At what strain along [11-20] under uniaxial stress does the volume per atom of ZrTiS4 (P3m1) reach 21.391 Å³, to within 0.020 Å³? This question is addressed here by calculations with PET-MAD-S 1.6+D3(BJ) in UPET 0.3.1. The set of settings at which calculations were possible is limited to -1.5, -0.75, 0, +0.75 and +1.5 %.

At 0 %, the initial run yields 21.186 Å³. Given that the present result is too low, and given that stretching a crystal usually gives it more volume, the appropriate next setting is +1.5 %. It gives 21.387 Å³. This lies within the tolerance around the target of 21.391 Å³, and the search ends after two runs.